**The lattice parameter c of WC (WC type) and the share of W replaced by Mo that delivers it**

We set out to find which share of W replaced by Mo gives WC (WC type) a lattice parameter c of 2.8396 Å, within 0.0010 Å, by calculating with optB86b-vdW in VASP 6.6.1. Any answer has to come from a short list, since runs are available at 0, 33.3, 66.7 and 100 % and nowhere in between.

At 100 %, the starting point, the result is 2.8227 Å.

The search began at an extreme setting, and the result came out too low. That leaves settings on one side only. Trying 33.3 % next gives 2.8391 Å.

That lies within the tolerance, and no further runs are needed.